# Tuning the mean nearest-neighbour distance of Ta2O5 (Cmmm) by strain along [010] under uniaxial stress

The task is to locate the strain along [010] under uniaxial stress at which Ta2O5 (Cmmm) reaches a mean nearest-neighbour distance of 1.9197 Å, with a tolerance of 0.0005 Å. Calculations were done with PBEsol in CP2K. Only the following settings can be checked: -2, -1, 0, +1 and +2 %.

Run 1 was made at 0 % and gave 1.9243 Å. At this stage the value is too high. Given that stretching a crystal usually moves its atoms apart, -2 % is the setting to try. It returns 1.9194 Å. The result meets the target (1.9197 Å) within tolerance. Search complete.